## Exercise: choosing from point defects in crystals that contain aluminium by change in volume per atom

We searched among 12 point defects in crystals that contain aluminium for one with a change in volume per atom of 1.646 %, within 0.100 %, calculating the change in volume per atom of one candidate at a time with GFN1-xTB in tblite.

From earlier calculations, the distance to the site's neighbours was available for all candidates, as shown here.

| candidate | crystal structure | defect | mean distance to neighbours (Å) |
|---|---|---|---|
| AlGa3As3P | Amm2 | 16.7% Cd | 2.620 |
| Al7GaP8 | Pm | S-doped, cell of 32 atoms | 2.471 |
| Al2AsP | P-4m2 | 12.5% Te | 2.632 |
| AlIn2P3 | P3m1 | Zn-doped, cell of 24 atoms | 2.503 |
| Al2InP3 | P3m1 | Sn-doped, cell of 24 atoms | 2.590 |
| Al2InAsP2 | P3m1 | 25% Se | 2.587 |
| Al2GaAs3 | Imm2 | In-doped, cell of 30 atoms | 2.669 |
| Al3As2P | I-4m2 | Be-doped, cell of 30 atoms | 2.312 |
| Al2Ga3SbAs4 | R3m | Pb-doped, cell of 30 atoms | 2.801 |
| AlAs | zinc blende | Bi-doped, cell of 54 atoms | 2.569 |
| AlGaIn2P4 | R3m | 6.25% Te | 2.796 |
| AlInAsP | R3m | Zn-doped, −1.5% biaxial strain in the (0001) plane, cell of 28 atoms | 2.510 |

Earlier data on point defects in crystals that contain aluminium showed a larger distance to the site's neighbours mostly paired with a larger change in volume per atom. The next candidate was chosen with this in mind.

We began with Be-doped Al3As2P and obtained -1.924 %.

The last value fell short of the target, so Al2InAsP2 with 25% Se, with its larger distance to the site's neighbours of 2.587 Å, was calculated next, giving 4.611 %.

According to a straight line through the two latest points, the target corresponded to a distance to the site's neighbours near 2.462 Å. We chose S-doped Al7GaP8, whose distance to the site's neighbours of 2.471 Å came closest, and obtained 1.661 %.

For S-doped Al7GaP8, the calculation gave 1.661 %, which met the target of 1.646 %.